# Selection of a candidate from films with (110) faces on the basis of ionisation energy

We sought, among 11 films with (110) faces, a crystal with an ionisation energy of 4.6 eV, within 0.1 eV. The ionisation energy was calculated for one candidate at a time with PBE in VASP 6.6.1. Structural relaxation had been carried out with LDA before the present calculations. Earlier calculations provide the band gap for every candidate. These values are collected in the following table.

```
candidate        crystal structure                    film  band gap (eV)
SnPb2TeSe2(110)             I4/mmm                   9.2 Å            0.3
Mg3Cd2O5(110)                    –  8 Å, Cd at the surface            1.0
NbBO4(110)                I4_1/amd                   4.4 Å            2.6
MgO(110)                         –  8 Å, Mg at the surface            2.9
AgGaS2(110)                  I-42d                   4.0 Å            2.6
Na2S(110)             antifluorite                  15.8 Å            2.4
Ge(110)                     I4/mmm        12.2 Å, H-capped            0.6
PbTe(110)                rock salt                   9.0 Å            0.8
Ta2O5(110)                    Cmmm                  11.0 Å            2.5
AlN(110)               zinc blende                  18.5 Å            2.9
MgV2O6(110)                   C2/m                  12.7 Å            2.5
```

Earlier results for films with (110) faces show that those with a larger band gap mostly have a higher ionisation energy, and this trend was used to guide the choice of candidates.

The calculation for Ge(110), the first candidate, gives 4.4 eV. Being below the target, this result points to a larger band gap. PbTe(110), with 0.8 eV, was therefore calculated next and gives 4.6 eV. This crystal is therefore the one sought, and the search ends here.